Finding the biaxial strain in the (100) plane that gives HfO2 (C2/m) a target mean nearest-neighbour distance

Runs with r2SCAN in VASP 6.6.1 are to find the biaxial strain in the (100) plane at which the mean nearest-neighbour distance of HfO2 (C2/m) is 1.994 Å, within 0.001 Å. Only -1.6, -0.8, 0, +0.8 and +1.6 % are available as settings.

At 0 % the result is 1.984 Å. Because stretching a crystal usually moves its atoms apart and the current value is too low, +0.8 % is tried next. It gives 1.990 Å. The last two points, joined by a straight line, give about +1.33 %. Closest available is +1.6 %, giving 1.996 Å. No match. The target of 1.994 Å sits between the results for the adjacent settings +0.8 % and +1.6 %, both outside tolerance. +1.6 % is closest with 1.996 Å. A straight line between the two results meets the target at roughly +1.33 %.